The task is to find, among 16 crystals that contain tantalum, a crystal whose transverse speed of sound is 2.75 km/s within 0.09 km/s. Each candidate is calculated in turn with r2SCAN, using the unnamed plane-wave code. For each candidate the volume per atom has been calculated before, and the values are listed in the table.

```
candidate           volume per atom (Å³)
TaW2 (I4/mmm)                     16.486
ZrTaC2 (R-3m)                     11.985
Ta2WN3 (R32)                      10.559
TaPt3 (Cu3Au type)                15.653
ZrTaSi2 (R-3m)                    18.192
Ta2Mo3 (R-3m)                     16.478
TaN (wurtzite)                    12.943
Hf2TaC2N (P3m1)                   11.781
TiTaAl2 (Pmmm)                    16.262
TaCo6W (P-6m2)                    11.417
Ta2AsP (P-6m2)                    16.549
ZrTaGe2 (R-3m)                    19.065
TaWGe (P3m1)                      17.290
TaN (P-62m)                       11.362
TaNbN2 (P-3m1)                    10.803
Na2TaNbO6 (P4/mmm)                12.291
```

Earlier results for crystals that contain tantalum show that those with a larger volume per atom mostly have a lower transverse speed of sound. We use this to guide the choice.

1. For the first candidate, TaNbN2, we obtain a transverse speed of sound of 4.36 km/s.
2. To bring the value down, we move to Ta2AsP, whose volume per atom of 16.549 Å³ is larger. Its result is 3.26 km/s.
3. Since the value is too high, we choose ZrTaSi2, with a larger volume per atom of 18.192 Å³, and obtain 2.92 km/s.
4. A linear estimate from the last two results points to a volume per atom of roughly 19.014 Å³. Among those not yet tried, ZrTaGe2 lies nearest with 19.065 Å³, and we obtain 2.71 km/s.

That matches the target of 2.75 km/s, so this crystal is the one sought.